Setting pressure to reach a given minimum direct gap in WMoS4 (P-6m2)

At which pressure does WMoS4 (P-6m2) have a minimum direct gap of 2.96 eV, within 0.01 eV? To be answered by PBEsol0 calculations in PySCF. Crystal structures were relaxed with PBE+D3(BJ) before these calculations. Runs are available only at 0, 1.5, 3 and 6 GPa.

First run at 0 GPa gives 2.87 eV. Result of the first run is below the target. That run already sat at the limit of the range, so the search can only move one way. 1.5 GPa gives 2.92 eV. Estimate by straight line: 2.7 GPa. Next run at 3 GPa: 2.96 eV. The result is close enough to 2.96 eV. Search ends.